## Selecting, from crystals that contain lithium, a crystal of given Debye temperature

The question considered here is which of 12 crystals that contain lithium reaches a Debye temperature of 417.7 K to within 10.0 K. Calculations in MACE with MACE-MPA-0 address it, candidate by candidate.

Values of the mean atomic mass, available beforehand for every candidate, are collected in the table below.

| candidate | mean atomic mass (u) |
|---|---|
| CaLi6Cl8 (Fm-3m) | 24.4 |
| NaLiMn2O4 (P2/m) | 25.5 |
| Ba2LiBrO6 (Fm-3m) | 45.7 |
| Li6BiSb (Pmmn) | 46.5 |
| Li2NbFe3O8 (R-3m) | 28.7 |
| Li4IBr3 (Pm-3m) | 49.3 |
| Li2TaNbO6 (R3) | 38.4 |
| LiPt3 (Cu3Au type) | 148.0 |
| Li8SiGeO8 (Amm2) | 15.8 |
| LiAsO2 (R-3m) | 28.5 |
| KLi2CuO2 (I4mm) | 24.8 |
| Li2GaInO4 (C2/m) | 32.8 |

Earlier results for crystals that contain lithium show that those with a higher mean atomic mass mostly have a lower Debye temperature. This tendency guides the choice of candidates here.

1. Starting with NaLiMn2O4, the calculated Debye temperature is 582.7 K.
2. Since the result exceeds the target, the next candidate is chosen with a higher mean atomic mass. This is Li4IBr3, with a mean atomic mass of 49.3 u, and its calculation yields 227.7 K.
3. Linear estimation from the two latest results indicates a mean atomic mass of about 36.6 u. Of those remaining, Li2TaNbO6 (38.4 u) is the nearest, and it gives 510.0 K.
4. Drawing a straight line through the two most recent results, the target corresponds to a mean atomic mass of roughly 42.0 u. Among the candidates left, Ba2LiBrO6, with 45.7 u, lies closest, and its calculation gives 386.8 K.

None of the untried candidates has a mean atomic mass between 38.4 u and 45.7 u, which is the range that the results and the guiding rule indicate for the wanted crystal. The search is therefore closed without a result. The nearest value obtained was 386.8 K, for Ba2LiBrO6.